The question is which of 13 crystals of three elements has a volume per atom of 17.5 Å³ within 0.8 Å³. To answer it, we calculate the volume per atom with PET-MAD-S 1.6 in UPET, taking the candidates one by one.

To steer the search we use the mean atomic mass, which is already known for every candidate, as shown in the table below.

| candidate | mean atomic mass (u) |
|---|---|
| LaAlO3 (R-3c) | 42.8 |
| InAu2Bi (P-6m2) | 179.4 |
| CuAg2Sn (Heusler) | 99.5 |
| MgZn3Te4 (I-42m) | 91.4 |
| RbNa3F4 (Cmmm) | 28.8 |
| CdPb2Se3 (P-3m1) | 127.3 |
| MgZnO2 (Pc) | 30.4 |
| W2Mo3N5 (P-6m2) | 72.6 |
| B2SbAs (P-4m2) | 54.6 |
| Na3YF6 (P2_1/c) | 27.2 |
| ZrPdSi2 (Pmc2_1) | 63.5 |
| ZrTa3Si2 (Pmc2_1) | 115.0 |
| ZnCdTe2 (P-4m2) | 108.2 |

Within crystals of three elements, earlier results show that a larger volume per atom is mostly found together with a higher mean atomic mass, and we let this guide the choice. Our first choice is InAu2Bi, for which we obtain 23.9 Å³. Since the result is too high, CdPb2Se3 comes next. Its mean atomic mass of 127.3 u is lower. The calculation gives 27.2 Å³. Against the rule of thumb, the result for CdPb2Se3 moved away from the target, so the mean atomic mass alone does not settle the matter. We proceed with the next step. Since the result is too high, W2Mo3N5 comes next. Its mean atomic mass of 72.6 u is lower. The calculation gives 10.1 Å³. A linear estimate from the last two results places the target near a mean atomic mass of 96.3 u. Among those left, CuAg2Sn comes closest with 99.5 u, and the calculation gives 17.5 Å³. The result lies close enough to the target of 17.5 Å³, and this crystal is therefore the one sought.